At which pressure does the lattice parameter c of Ti2TaNbCo8 (R3m) reach 23.003 Å, within 0.020 Å? We answer this with PBE calculations in VASP 6.6.1. Keep in mind that runs can be done at 0, 2.5, 5 and 7.5 GPa and nowhere in between.

The first run, at 0 GPa, gives 23.119 Å. So far the result is too high. We know that pressure usually shortens the lattice parameters, so we move to 5 GPa and get 22.954 Å.

Draw a straight line through the last two results: it hits the target near 3.5 GPa. The nearest setting we can use is 2.5 GPa, and it gives 23.035 Å. Here the search ends without a match. The results for 2.5 GPa and 5 GPa bracket 23.003 Å, but neither is close enough. The best available is 2.5 GPa, giving 23.035 Å. Straight-line interpolation puts the target at about 3.5 GPa.